**Share of Be replaced by Zn needed for a target band gap in BeO (wurtzite)**

Goal: find the share of Be replaced by Zn at which BeO (wurtzite) has a band gap of 2.83 eV, within 0.08 eV. We use mBJ calculations in VASP. Structure relaxation was done with PBE prior to the calculations listed here. Values are available at 0, 16.7, 50, 83.3 and 100 %. Other settings have no entries.

Run 1 is at 50 %. The result is 4.39 eV. The result is above the target. A second run at 83.3 % shows the direction. It gives 2.98 eV.

Moving further in the same direction, we run at 100 %. This gives 2.58 eV. No setting meets the target. 83.3 % and 100 % are neighbours, and the target of 2.83 eV lies between their results. Neither result is within the tolerance. The closest is 83.3 %, with 2.98 eV. A straight line between the two results reaches 2.83 eV at about 90 %.